Biaxial strain in the (001) plane as a control on the volume per atom of NiSi (Pnma)

Calculations with r2SCAN in the unnamed plane-wave code serve to locate the biaxial strain in the (001) plane at which NiSi (Pnma) reaches a volume per atom of 12.05 Å³, within 0.02 Å³. Runs are possible at 0, +1, +2 and +3 % only, so the answer has to be one of these settings.

At +2 %, the first run yields 12.17 Å³. It is known that stretching a crystal usually gives it more volume. With the current value too high, this points to 0 %, and the result there is 11.90 Å³. A straight line through the last two runs reaches the target at about +1.1 %. The nearest available setting is +1 %, which gives 12.04 Å³. That result lies close enough to 12.05 Å³, so no further run is needed.